The mean nearest-neighbour distance of TiSi2 (Fddd) is to be brought to 2.538 Å, within 0.002 Å, by choice of the strain along [001] under uniaxial stress. Runs at several settings are calculated with PET-OMAD-S in UPET 0.3.1. Runs can be performed at the following settings only: 0, +1, +2 and +3 %.

A starting run at 0 % yields 2.524 Å.
It is known that stretching a crystal usually moves its atoms apart. With the current value too low, the search was therefore moved to +1 %, which gave 2.539 Å.
This result is accepted, as it falls within the tolerance of the target. The search required two runs.